Finding the biaxial strain in the (001) plane that gives ZrTiSi2Ge2 (P2) the wanted volume per atom

The aim here is to find the biaxial strain in the (001) plane at which ZrTiSi2Ge2 (P2) has a volume per atom of 16.249 Å³, within 0.030 Å³. The calculations use PBE in VASP. We only have calculations at -1, -0.5, 0, +0.5 and +1 %, so those are the settings to choose from.

We start at 0 %, which gives 16.396 Å³. The value so far is too high. Since stretching a crystal usually gives it more volume, the next setting to try is −0.5 %, which gives 16.264 Å³. It is within the tolerance, so the search is done after two runs.